The target is an effective hole mass of 0.270 mₑ, within 0.020 mₑ. The candidates are 9 crystals with the wurtzite structure. Each is calculated in turn with PBE in FLEUR MaX-R8.1. The structures used here come from a relaxation with PBEsol. From earlier calculations we have the following minimum direct gaps.

```
candidate  minimum direct gap (eV)
ZnS                          2.293
BAs                          2.178
LiI                          4.487
InP                          0.751
BP                           2.748
AlSb                         1.021
SiC                          3.978
ZnO                          0.824
ZnSe                         1.397
```

Earlier results for crystals with the wurtzite structure show a pattern. Those with a larger minimum direct gap mostly have a larger effective hole mass. This guides the choice.

The search begins with BP. It gives 0.366 mₑ.

The result lies above the target. So we move to a smaller minimum direct gap. BAs, with 2.178 eV, gives 0.299 mₑ.

Too high. The next candidate needs a smaller minimum direct gap. We take ZnSe, at 1.397 eV. The result is 0.277 mₑ.

This crystal is the one we were looking for. The search ends.